## Zn2TeS (P3m1): share of Zn replaced by Hg required for a given volume per atom

For Zn2TeS (P3m1), which share of Zn replaced by Hg gives a volume per atom of 27.16 Å³ within 0.30 Å³? Calculations with PBEsol in SIESTA 5.4.2 decide. Restriction: the setting is limited to 0, 25, 50, 75 and 100 %.

The first run is at 100 % and gives 30.15 Å³. Since the first run already sat at an end of the range and came out too high, every remaining candidate lies on one side of it. Next: 50 %. Result: 27.10 Å³. That meets the target: 50 %, with 27.10 Å³, after two runs. Interpolation between the runs places exactly 27.16 Å³ at about 51.0 %.